Screening crystals of space group Cmmm by transverse speed of sound

Target: a transverse speed of sound of 3.1 km/s, within 0.1 km/s, among 10 crystals of space group Cmmm. Candidates were calculated one by one with PET-OMat-S in UPET. The mean nearest-neighbour distance of each candidate is already known from earlier calculations:

| candidate | mean nearest-neighbour distance (Å) |
|---|---|
| MnCr2Ni2Pt3 | 2.640 |
| ReW2S6O3 | 2.136 |
| Al6CuPt3Rh2 | 2.638 |
| ZrCr3N4 | 2.101 |
| BaZrInSi2 | 2.785 |
| CrCu5 | 2.558 |
| AlIn3Au2 | 2.743 |
| MnFe7 | 2.443 |
| ZrTa | 2.950 |
| NiPtRu2 | 2.643 |

The choice is guided by earlier results for crystals of space group Cmmm: in these, a larger mean nearest-neighbour distance usually comes with a lower transverse speed of sound.

For BaZrInSi2, the first candidate, the transverse speed of sound is 1.7 km/s. The result is below the target, so we moved to MnFe7, whose mean nearest-neighbour distance is smaller at 2.443 Å. It gives 3.1 km/s. This is the crystal sought, so the search ends here.